### Screening films that contain sulfur by electron affinity

We look for a crystal among 11 films that contain sulfur with an electron affinity of 3.2 eV. A result within 0.1 eV counts. Each candidate is calculated on its own with PBEsol in VASP.

Below is the band gap of each candidate. These numbers are from earlier calculations.

```
candidate         crystal structure                     film  band gap (eV)
CsCSN(100)                     Pnma                    4.0 Å            4.4
Ba2SrS3(100)                      –  11 Å, Ba at the surface            1.7
Hg5TeSe2S2(100)                Imm2                    6.5 Å            0.5
Ge5Te3S2(010)                    Cm                    4.0 Å            1.4
Zn4HgS5(11-20)                  R3m                    3.8 Å            2.3
La2S2O(010)                    Pnma                    6.1 Å            2.0
Zn2CdHgS4(11-20)               P3m1                    3.9 Å            2.4
Pb2SeS(100)                  Pmn2_1                    4.3 Å            1.6
ThS2(001)                      Pnma                   17.1 Å            1.2
PbSnS2(010)                    Amm2                    4.1 Å            1.3
Ba2MgSO6(110)                 Fm-3m                   11.0 Å            1.2
```

For films that contain sulfur, earlier results show that the band gap and the electron affinity mostly move in opposite ways. So a larger band gap points to a smaller electron affinity. I chose candidates with this in mind. The search begins with PbSnS2(010). Its electron affinity is 3.6 eV. Since the result is too high, we look for a larger band gap. Ba2SrS3(100) has 1.7 eV. Its result is 2.1 eV. From the last two results, a straight line suggests a band gap near 1.4 eV. We take Ge5Te3S2(010), whose band gap is 1.4 eV. The result is 3.6 eV. Fitting a straight line to the last two results, we expect the target at a band gap of about 1.5 eV. The best match left is Pb2SeS(100), with 1.6 eV. This gives 3.2 eV. This is within the tolerance. So this crystal is the one, found after four runs.